## Searching crystals of space group Pmn2_1 for a wanted lattice thermal conductivity at 300 K

The goal is a lattice thermal conductivity at 300 K of 9 W/(m K), within 1 W/(m K). The candidates are 8 crystals of space group Pmn2_1. We calculate them one after the other with PBEsol, using the unnamed plane-wave code.

For every candidate, the mean atomic mass is known in advance. Here it is.

```
candidate  mean atomic mass (u)
ZnCdO2                    52.45
ZnHgSe2                  105.98
GaAlSb2                   85.06
ZrGeO4                    37.98
GaAlP2                    39.66
GaAlN2                    31.18
Ga2SbAs                   84.03
GaAlAs2                   61.64
```

This rule holds for crystals of space group Pmn2_1 in earlier results: if the mean atomic mass is higher, the lattice thermal conductivity at 300 K is mostly lower. It guides the search. Candidate 1 is GaAlP2. We get a lattice thermal conductivity at 300 K of 41 W/(m K). The value is above the target. So the next crystal should have a higher mean atomic mass. ZnCdO2 has 52.45 u, and it gives 9 W/(m K). So this crystal is the one we wanted. We stop.